Screening crystals that contain selenium for a target band gap

Calculations with G0W0@PBE in VASP are made one candidate at a time to find which of 12 crystals that contain selenium has a band gap of 1.063 eV, within 0.040 eV. All structures were relaxed with r2SCAN+D3(BJ) before these calculations. Known values of mean atomic mass for all candidates are given below.

```
candidate          mean atomic mass (u)
Sn2SeS3 (P-1)                        69
InSbSe3 (R3m)                        95
In2SeS (P-3m1)                       85
Al4TeSeS2 (P3m1)                     47
W3MoTe2Se6 (Pmm2)                   115
Sn3Se4S2 (P-3m1)                     82
MgTiSe3 (P4mm)                       62
WTeSe (P6_3mc)                      130
HfSe2 (CdI2 type)                   112
Al2SeS (P-3m1)                       41
W3MoTe3SeS4 (Pm)                    103
Mo2TeSe2S (Pm)                       85
```

The choice of candidates follows a trend seen in earlier results for crystals that contain selenium, where a higher mean atomic mass mostly goes with a smaller band gap.

1. The first candidate is Sn2SeS3, with a calculated band gap of 1.826 eV.
2. The value lies above the target, so W3MoTe2Se6, whose mean atomic mass is higher at 115 u, is calculated next. It gives 1.246 eV.
3. Linear estimation from the last two results places the target near a mean atomic mass of 130 u. The closest remaining candidate is WTeSe, at 130 u, which gives 1.065 eV.

This matches the target within the tolerance, so this crystal is the one sought.